Finding the strain along [001] under uniaxial stress that gives GeSnO4 (I-4m2) a target minimum direct gap

We want the strain along [001] under uniaxial stress at which GeSnO4 (I-4m2) has a minimum direct gap of 1.395 eV, to within 0.010 eV. The runs use PBEsol in FLEUR. Before these calculations, the structures had been relaxed with PBE. The available settings are -1.2, 0, +1.2 and +2.4 %. There are no runs at any other setting.

Starting point: 0 %, which gives 1.498 eV. That is too high, and one run does not tell us which way to go. So a second run at +2.4 %: it gives 1.306 eV. On a straight line through the last two results, the target sits at about +1.3 %. At +1.2 %, the nearest setting, we get 1.402 eV. That meets the target of 1.395 eV within the tolerance, which ends the search.